The search covers 9 films with (11-20) faces. Target: a minimum direct gap of 1.4 eV, within 0.1 eV. Each candidate is calculated in turn, with PBEsol+D3(BJ) in SIESTA.

The mean nearest-neighbour distance of every candidate is known from earlier calculations. It is listed below.

```
candidate        crystal structure    film  mean nearest-neighbour distance (Å)
KBiS2(11-20)                  R-3m   8.3 Å                                 2.74
In2S3(11-20)                  R-3c  13.1 Å                                 2.53
Sr2IN(11-20)                  R-3m   5.9 Å                                 2.66
ZnCdSe2(11-20)                 R3m   4.1 Å                                 2.45
Zn3Cd2S5(11-20)                R3m   7.8 Å                                 2.33
LaAgF4(11-20)                 R-3m   4.1 Å                                 2.21
CdZnS2(11-20)                 P3m1   7.9 Å                                 2.34
AlInP2(11-20)                  R3m   6.1 Å                                 2.40
MgZnO2(11-20)                 P3m1   4.9 Å                                 1.92
```

Earlier results for films with (11-20) faces show a trend. Those with a larger mean nearest-neighbour distance mostly have a smaller minimum direct gap. This guides the choice.

First up: AlInP2(11-20), with a calculated minimum direct gap of 0.6 eV. The result is too low. Next is LaAgF4(11-20), with a smaller mean nearest-neighbour distance (2.21 Å). It gives 3.7 eV. A straight line through the last two results puts the target at a mean nearest-neighbour distance of about 2.35 Å. Of the remaining candidates, CdZnS2(11-20) comes nearest, at 2.34 Å. It gives 2.4 eV. The search is complete, with three runs made in total. It did not find the wanted crystal. Its mean nearest-neighbour distance should be between 2.34 Å and 2.40 Å, judging by the results and the search rule. The untried candidates all lie outside that range. AlInP2(11-20)'s result of 0.6 eV was the closest.